## Minimum direct gap of LiScF4 (R-3m) as a function of pressure

The question is at which pressure the minimum direct gap of LiScF4 (R-3m) comes to 5.912 eV to within 0.006 eV. It is answered by calculations with PBEsol in SIESTA 5.4.2. The protocol allows calculations at 0, 2.5, 5 and 7.5 GPa and at no intermediate or further settings.

First setting: 0 GPa. Result: 6.024 eV. The first run used an end setting of the range and its result was too high, so only settings on one side remain. The next is 5 GPa, which gives 5.940 eV. On a linear estimate the target lies at about 6.7 GPa. Of the settings available, 7.5 GPa is nearest. It gives 5.909 eV. With this result inside the tolerance, the search is concluded.

The runs described above are listed below in the order in which they were carried out.

```
pressure (GPa)	minimum direct gap (eV)
0	6.024
5	5.940
7.5	5.909
```